Among 12 crystals of space group I4mm that contain oxygen, one with a band gap of 2.46 eV (tolerance 0.10 eV) is sought. Candidates are calculated one by one using rSCAN in VASP. All structures were first relaxed with PBE and then used as input. For guidance, the mean atomic mass of each candidate is known and tabulated here.

```
candidate  mean atomic mass (u)
RbLaIrO4                  68.66
KLaIrO4                   62.03
TaNbO5                    50.55
BaTi2PbO6                 53.63
BaTi2SnO6                 44.78
Ca3VBiO7                  41.01
SrMgTi2O6                 30.37
SrCaTi2O6                 31.94
TaVO5                     44.56
WMo2TeO12                 43.46
NaLaIrO4                  59.73
CsLaIrO4                  75.43
```

In earlier results for crystals of space group I4mm that contain oxygen, mean atomic masses and band gaps mostly moved in opposite directions: a higher mean atomic mass, a smaller band gap. This trend guides the selection here.

Run 1: SrMgTi2O6, 2.93 eV.

Too high. Moving to a higher mean atomic mass, SrCaTi2O6 (31.94 u) is calculated and yields 2.39 eV.

The value agrees with 2.46 eV within tolerance, which identifies this crystal as the one being searched for.